The aim here is a mean nearest-neighbour distance of 2.501 Å for Na3LiS4 (P3m1), accurate to 0.002 Å, and the setting to vary is the biaxial strain in the (0001) plane. All runs use PBEsol in VASP. The calculations are limited to a fixed set of settings, namely -2, -1, 0, +1 and +2 %, and no values in between are available.

At -2 %, the starting point, the result is 2.462 Å. The value so far is too low. Since stretching a crystal usually moves its atoms apart, the next setting should lie on the side this indicates, and so we take 0 %, which gives 2.481 Å. If we draw a straight line through the last two points, it meets the target near +2.1 %. We take +2 %, the closest setting we have, and obtain 2.501 Å. With this the target of 2.501 Å is reached within the tolerance, and the search ends after three runs.

It helps to have the runs side by side, so here they are in the order in which they were performed.

```
strain (%),mean nearest-neighbour distance (Å)
-2,2.462
0,2.481
2,2.501
```